Here we ask which of 8 crystals of space group P4/nmm that contain oxygen comes within 0.1 eV of a minimum direct gap of 4.3 eV. Calculations with PBE in GPAW 26.7.0 are run for one candidate after another. The crystal structures had been relaxed beforehand with rev-vdW-DF2. The mean atomic mass of the candidates is already available and is listed here.

```
candidate,mean atomic mass (u)
GePbO2,78.0
ZnPtO2,73.1
MgGeO2,32.2
GeSnO2,55.8
LiHO,8.0
CdPbO2,87.9
MgSn2O3,51.6
MgSnO2,43.8
```

For crystals of space group P4/nmm that contain oxygen, earlier results point to an opposite trend: a higher mean atomic mass mostly means a smaller minimum direct gap. That trend guides our choice.

Starting with MgGeO2, we find a minimum direct gap of 2.2 eV.

That is too low, so next we take a crystal with a lower mean atomic mass: LiHO, whose mean atomic mass is 8.0 u. It gives 4.3 eV.

This is the crystal we were looking for.